**How I found the strain along [11-20] under uniaxial stress for a chosen volume per atom in Nb3Al2Mo3C4 (P-3m1)**

Here the goal is a volume per atom of 13.193 Å³ for Nb3Al2Mo3C4 (P-3m1), to within 0.005 Å³, by adjusting the strain along [11-20] under uniaxial stress. I did the calculations with LAK in VASP. Runs are only possible at -1.5, -1, -0.5 and 0 %, so I'll stick to those.

First I tried 0 %. That gives 13.293 Å³. The current value is too high. I went to -1 % because stretching a crystal usually gives it more volume, and that run returned 13.229 Å³. Fitting a straight line to the last two points puts the target near -1.56 %, so I ran the closest available setting, -1.5 %, and got 13.196 Å³. That is within the tolerance, so I stopped there.